# A band gap to order: choosing from crystals of space group P-43m that contain selenium

My aim was a crystal with a band gap of 3.028 eV, within 0.080 eV, chosen from 16 crystals of space group P-43m that contain selenium. I calculated each candidate's band gap in turn with HSE06@PBE in GPAW. The structures themselves come from an earlier relaxation with PBE. The table gives the mean atomic mass of each candidate, which I knew beforehand:

```
candidate   mean atomic mass (u)
Cd4SeS3                       78
Mg3ZnSe4                      57
ZnCd3Se4                      90
NbTl6AsSe8                   127
Na3CaYSe4                     57
Na3SrYSe4                     62
Cd4Se3S                       90
Mg4Te3Se                      70
Be4Se3S                       38
Zn4TeSe3                      78
Na3YMgSe4                     55
Zn4Se3O                       64
Rb4SeS4                       61
Na3YZnSe4                     60
MgCd3Se4                      85
Be4SeS3                       26
```

Earlier results for crystals of space group P-43m that contain selenium show that those with a higher mean atomic mass mostly have a smaller band gap, and I used this to guide my choice.

I began with Na3YZnSe4 and got 2.315 eV. The value is too low, so the next candidate has a lower mean atomic mass: Be4Se3S, at 38 u, giving 3.454 eV. By a straight line through the last two points, the target should lie at a mean atomic mass near 46 u. I chose Na3YMgSe4 (55 u) and got 2.967 eV. This is the crystal I was looking for, and the search ends after three runs.